Selecting by transverse speed of sound among crystals that contain sulfur

Among 13 crystals that contain sulfur, I wanted to find one with a transverse speed of sound of 2.719 km/s, allowing 0.050 km/s. Rather than calculating all of them, I computed the transverse speed of sound with PET-OMat-S in UPET 0.3.1 for one candidate after another. Earlier calculations provide the volume per atom of every candidate, and I collect them here.

| candidate | volume per atom (Å³) |
|---|---|
| HgS (wurtzite) | 27.014 |
| Fe4TeS7 (R3) | 14.057 |
| VPdTe2S2 (P2/m) | 22.499 |
| MgZnCd2S4 (Pm) | 23.864 |
| Zn3SeS2 (P3m1) | 21.310 |
| Be3HgSeS3 (P3m1) | 17.602 |
| MnCu2SnSe2S2 (Fmm2) | 22.283 |
| Pb7Se3S4 (R3m) | 28.305 |
| Mg2Hg2Te3S (Pmm2) | 32.693 |
| Na3BSe2S (Cc) | 23.630 |
| MgHgS2 (P-4m2) | 24.913 |
| Mg2ZrVS6 (R3) | 19.955 |
| Mg2ZrSnS6 (R3) | 21.587 |

My choice is guided by earlier results for crystals that contain sulfur, in which those with a larger volume per atom mostly show a lower transverse speed of sound. For Fe4TeS7, the first candidate, I obtain 4.576 km/s. Since the value exceeds the target, the next candidate should have a larger volume per atom. I chose MgHgS2 (24.913 Å³) and obtained 1.908 km/s. The straight line through the previous two points meets the target at a volume per atom near 21.613 Å³. I chose Mg2ZrSnS6, at 21.587 Å³, as the nearest remaining candidate and found 2.732 km/s. This crystal is the one sought, and three runs were enough to find it.